### Locating the biaxial strain in its plane at which BiSbSe3 (single layer) attains a prescribed electron affinity

We ask what biaxial strain in its plane brings the electron affinity of BiSbSe3 (single layer) to 5.16 eV, allowing a deviation of 0.03 eV. The answer is sought through calculations with PBEsol in GPAW. At our disposal are runs at the settings 0, +1, +2 and +4 % and at no others, and it is within this set that the answer has to be found.

We begin at +2 %, where the calculation gives 5.30 eV.

Being too high, this calls for a change of setting, but its direction cannot be told from one run. A second run at +1 % gives 5.16 eV. This meets the target 5.16 eV within the tolerance, which concludes the search after two runs.